At which biaxial strain in the (001) plane does the volume per atom of Al2O3 (C2/m) come to 8.93 Å³, within 0.02 Å³? The question is addressed by calculations with LDA, carried out in SIESTA. Because the runs were restricted to -4.5, -3, -1.5 and 0 %, intermediate settings are not considered here.

At 0 %, the initial calculation yields 9.12 Å³. It is known that stretching a crystal usually gives it more volume. With the current value too high, the search therefore continues at -1.5 %, where the result is 8.94 Å³. At -1.5 %, the result of 8.94 Å³ lies within the tolerance, so the search is complete after two runs.